To locate the biaxial strain in its plane that brings the band gap of CaPb3I8 (single layer) to 3.065 eV (tolerance 0.005 eV), we carried out a series of r2SCAN+rVV10 calculations with the unnamed plane-wave code. Calculations are available only at the following settings: 0, +0.75, +1.5 and +3 %.

The search started at +0.75 % with a result of 3.134 eV. This is too high, and since the direction of change is not yet known, a second run was made at +3 %. It gives 3.064 eV.

At +3 %, the result of 3.064 eV lies within the tolerance, and the search ends after two runs. Interpolated between the runs, exactly 3.065 eV would be attained at roughly +2.968 %.